This section follows a search for the share of Ge replaced by Sn that brings the lattice parameter b of Si3Ge3N8 (Cc) to 14.680 Å, with a tolerance of 0.040 Å, based on r2SCAN runs in the unnamed code. Runs are available at 0, 33.3, 66.7, 83.3 and 100 % and at no other settings, which means the setting in question can only be one of these.

A first calculation at 83.3 % yields 14.477 Å. This is too low, and since one run alone does not show which way to go, a second run is made at 66.7 %, giving 14.319 Å. Since the result moved away from the target, the search turns to the other side, at 100 %, where the value is 14.658 Å. With 14.658 Å at 100 %, the target of 14.680 Å is met, after three runs in total.